**Finding the biaxial strain in the (110) plane that gives NaCl (rock salt) a target static permittivity**

At what biaxial strain in the (110) plane does the static permittivity of NaCl (rock salt) come to 6.91, within 0.06? To find out, we ran PBE calculations in Quantum ESPRESSO at several settings. Only the settings -1.2, 0, +1.2 and +2.4 % are available for runs, so the search is limited to these.

The first run, at 0 %, gives 6.56. Because the result is too low and the trend is not yet known, a second calculation follows at +1.2 %, with 6.92. This lies within the tolerance of the target, so the search ends here, after two runs. An interpolation between the runs places the exact value of 6.91 at about +1.17 %.